**Searching crystals that contain indium for a target mean nearest-neighbour distance**

The aim is to find a crystal among 10 crystals that contain indium whose mean nearest-neighbour distance is 2.368 Å, accurate to 0.020 Å. Candidates are run one at a time with PBEsol in the unnamed plane-wave code.

The mean atomic mass of all candidates is already available, as shown in the following table.

| candidate | mean atomic mass (u) |
|---|---|
| In6SbP5 (P3m1) | 80 |
| InHO2 (Pmn2_1) | 37 |
| AlInAsN (R3m) | 58 |
| AlGa3In2N6 (P3m1) | 46 |
| AlIn3N4 (R-3m) | 53 |
| LiInO2 (R-3m) | 38 |
| InP (wurtzite) | 73 |
| CaInSb (R3m) | 92 |
| Al2In2SbP3 (Amm2) | 62 |
| AlGa2In2As5 (I-4m2) | 77 |

Previous results for crystals that contain indium point to a trend: a higher mean atomic mass mostly comes with a larger mean nearest-neighbour distance. The search follows this trend. A first calculation, for InP, yields a mean nearest-neighbour distance of 2.543 Å. Since the value is too high, a crystal with a lower mean atomic mass comes next. That is AlInAsN, at 58 u, and it yields 2.097 Å. The last two results, taken on a straight line, reach the target at a mean atomic mass of approximately 67 u. The candidate closest to this value is Al2In2SbP3 (62 u), for which the result is 2.463 Å. The search has ended without a match. Going by the results so far and the rule that guided the search, the crystal we are after should have a mean atomic mass between 58 u and 62 u, but none of the untried candidates falls in that range. The nearest result was for Al2In2SbP3, at 2.463 Å.